For NbCr2WN2 (P4/nmm), the density depends on the biaxial strain in the (100) plane. This search finds the biaxial strain in the (100) plane that gives a density of 10.548 g/cm³, within 0.020 g/cm³. The calculations are done with r2SCAN in the unnamed plane-wave code. Runs are possible only at the following settings: -1.5, -0.75, 0, +0.75 and +1.5 %.

The search starts at 0 %. The result is 10.437 g/cm³. The current value is too low. It is known that stretching a crystal usually lowers its density. The search therefore moves to -0.75 %, which gives 10.535 g/cm³. The target of 10.548 g/cm³ is reached within the tolerance. The search stops after two runs.